Matching a required net spin moment per atom within a set of crystals that contain iron

Which of 9 crystals that contain iron reaches a net spin moment per atom of 2.168 μB within 0.050 μB? I address this with rSCAN calculations in VASP 6.6.1, one candidate after another. The structures used here had been relaxed beforehand with PBE, a different method.

From earlier calculations, I have the following values of density of states near the Fermi level for the candidates.

```json
[
  {"candidate": "Fe3Co2Pt", "structure": "Cmmm", "DOS within 0.2 eV of the Fermi level (states/eV per atom)": 0.69},
  {"candidate": "Fe2CoPd", "structure": "P-6m2", "DOS within 0.2 eV of the Fermi level (states/eV per atom)": 1.13},
  {"candidate": "FeCoNi2", "structure": "Cmmm", "DOS within 0.2 eV of the Fermi level (states/eV per atom)": 0.63},
  {"candidate": "Fe3Mo3Ge2", "structure": "Pmmm", "DOS within 0.2 eV of the Fermi level (states/eV per atom)": 0.63},
  {"candidate": "La2AlFeO6", "structure": "P4/mmm", "DOS within 0.2 eV of the Fermi level (states/eV per atom)": 0.11},
  {"candidate": "FeCoPd2", "structure": "Cmmm", "DOS within 0.2 eV of the Fermi level (states/eV per atom)": 0.69},
  {"candidate": "FeCoPt2", "structure": "Cmmm", "DOS within 0.2 eV of the Fermi level (states/eV per atom)": 0.64},
  {"candidate": "MnFeCo2Ni4", "structure": "Pmm2", "DOS within 0.2 eV of the Fermi level (states/eV per atom)": 0.66},
  {"candidate": "Fe3Co2Pd", "structure": "Cmmm", "DOS within 0.2 eV of the Fermi level (states/eV per atom)": 0.76}
]
```

I guide the selection by a trend seen in earlier results for crystals that contain iron: a higher density of states near the Fermi level mostly comes with a larger net spin moment per atom. For the first candidate, FeCoNi2, the calculation gives 1.540 μB. Too low. A crystal with a higher density of states near the Fermi level comes next, namely Fe3Co2Pd at 0.76 states/eV per atom, which gives 2.193 μB. I therefore take this crystal as the one I was looking for, since its result meets the target within the tolerance. In total I made two runs.